### Which of the films with (11-20) faces that contain germanium had the wanted electron affinity

Among 11 films with (11-20) faces that contain germanium, one was sought with an electron affinity of 3.4 eV, within 0.1 eV. The PBEsol calculations, run in GPAW 26.7.0, took one candidate at a time. For each candidate, the band gap was known from previous calculations. These values are collected in the following table.

\begin{tabular}{lrrr}
\hline
candidate & crystal structure & film & band gap (eV) \\
\hline
Si2GeC(11-20) & R3m & 3.5 Å & 0.839 \\
Ge(11-20) & R-3 & 11.1 Å, H-capped & 0.287 \\
GeTe(11-20) & R3m & 8.3 Å & 0.521 \\
SiGe(11-20) & R-3m & 7.9 Å, H-capped & 1.110 \\
ZnGeAsP(11-20) & R3m & 7.8 Å & 0.363 \\
Si2Ge3Sn(11-20) & P3m1 & 4.0 Å, H-capped & 1.962 \\
SiGeSn2(11-20) & P3m1 & 6.3 Å, H-capped & 1.605 \\
Si3Ge(11-20) & R3m & 9.7 Å, H-capped & 0.926 \\
Ge5Sn(11-20) & P3m1 & 8.2 Å, H-capped & 0.777 \\
Hf2CoCuGe2(11-20) & R3m & 4.1 Å & 0.162 \\
GeSnTe2(11-20) & C2/m & 4.3 Å & 0.457 \\
\hline
\end{tabular}

This rule held for films with (11-20) faces that contain germanium in earlier results: those with a larger band gap mostly had a smaller electron affinity. It shaped the order of the search.

The search began with Si2GeC(11-20), which gave 4.2 eV.

Too high, and the search moved to a larger band gap, choosing Si2Ge3Sn(11-20) (1.962 eV), which gave 3.0 eV.

A linear estimate from the last two results pointed to a band gap of roughly 1.588 eV. The closest candidate left was SiGeSn2(11-20) (1.605 eV), which gave 3.4 eV.

This settled it: SiGeSn2(11-20) reached 3.4 eV, meeting the target of 3.4 eV after three runs.